# Finding a crystal with a target Young's modulus among crystals that contain gold

Using VASP with r2SCAN, we calculate the Young's modulus of 10 crystals that contain gold one by one until one comes to 58.15 GPa, within 7.00 GPa. The table lists the volume per atom for each candidate, taken from earlier calculations.

| candidate | structure | volume per atom (Å³) |
|---|---|---|
| Au2HgSiTe4 | I-42m | 30.936 |
| Co3Au | Cu3Au type | 12.672 |
| Au3Pt | Cu3Au type | 16.960 |
| AuSn | R-3m | 22.808 |
| Au2O | Pn-3m | 17.664 |
| Au2Sn | I4/mmm | 20.130 |
| Ni3Au | Cu3Au type | 12.295 |
| AuRh3 | Cu3Au type | 14.677 |
| MgAu | CsCl type | 17.430 |
| AuPd2Sn | P4/mmm | 16.971 |

Among crystals that contain gold, a larger volume per atom has mostly gone with a lower Young's modulus in earlier results, and the search uses this as a guide.

We begin with Co3Au, which gives 224.95 GPa. Since the value is above the target, we turn to Au2Sn, with a larger volume per atom of 20.130 Å³. It returns 54.20 GPa. The result is close enough to 58.15 GPa, and this crystal completes the search.